The question was at which pressure the change in volume per atom of Cu5Au5Sn2 (P2) reached -4.51 %, within 0.20 %. We answered it with HSEsol calculations in the unnamed code. The answer had to come from runs at 2.5, 5, 7.5 and 10 GPa. Those were the only settings allowed.

First we tried 5 GPa. That gave -3.19 %. The value lay above the target. One run could not tell us which way to move. At 7.5 GPa, we got -4.58 %. The target was -4.51 %, and this result fell within the tolerance. The search ended.